Finding a target band gap among crystals that contain gallium

The goal is a crystal with a band gap of 0.7 eV. A deviation of up to 0.1 eV is accepted. There are 15 crystals that contain gallium to choose from. We calculate them one by one with PBE in VASP 6.6.1.

The volume per atom of each candidate is known from earlier calculations. The values are listed below.

| candidate | structure | volume per atom (Å³) |
|---|---|---|
| Al4GaP5 | I-4 | 20.86 |
| Ga2SbAs3 | Imm2 | 26.04 |
| Al6GaAs6P | Imm2 | 23.17 |
| GaTlAsP | R3m | 26.13 |
| Nb6GaGe | Pm-3 | 17.27 |
| ScAlGaBiO6 | R3 | 11.27 |
| NaGaP2S7 | C2 | 25.44 |
| GaIn3N4 | R3m | 15.03 |
| GaAgSeS | C2 | 23.88 |
| YGaO3 | R-3c | 11.36 |
| TiGa3 | P4/mmm | 17.33 |
| AlGa2SbP2 | Cm | 23.56 |
| GaIn5As6 | P3m1 | 28.66 |
| GaBi3O6 | R3 | 15.22 |
| GaIn3As3P | Amm2 | 27.32 |

The choice follows a trend seen in earlier results for crystals that contain gallium. Those with a larger volume per atom mostly have a smaller band gap.

1. For Al6GaAs6P, the first candidate, the band gap is 1.4 eV.
2. This lies above the target. We therefore try GaTlAsP, whose volume per atom is larger, at 26.13 Å³. Its result is 0.0 eV.
3. The last two results define a straight line. It meets the target at a volume per atom of about 24.65 Å³. GaAgSeS, at 23.88 Å³, is nearest among those left. It yields 0.5 eV.
4. A straight line through the last two results puts the target at a volume per atom of about 22.98 Å³. Of the crystals left, AlGa2SbP2 comes nearest, with 23.56 Å³. It gives 0.8 eV.

The crystal matches the target within the tolerance. The search ends.